For ZrO2 (P4_2/nmc), the aim is to find the biaxial strain in the (001) plane at which the minimum direct gap comes to 4.17 eV within 0.01 eV. Calculations with PBEsol, carried out in VASP, settle the matter. Only the settings -2.4, -1.6, -0.8 and 0 % are open to calculation, which means that the value in question has to be located within this fixed set.

A first calculation at 0 % yields 4.09 eV. Since the first run used a boundary setting and fell short of the target, there was no choice about the direction in which to proceed. The following run, with -0.8 %, gave 4.15 eV.

This is closer, though not yet close enough, so we continue in the same direction to -1.6 %, where the result is 4.20 eV. The search ends without a setting that meets the tolerance. The neighbouring settings -1.6 % and -0.8 % give results on either side of 4.17 eV, but neither lies close enough to it. The nearer of the two is -0.8 %, with 4.15 eV, and a straight line between the two results reaches 4.17 eV at about -1.12 %.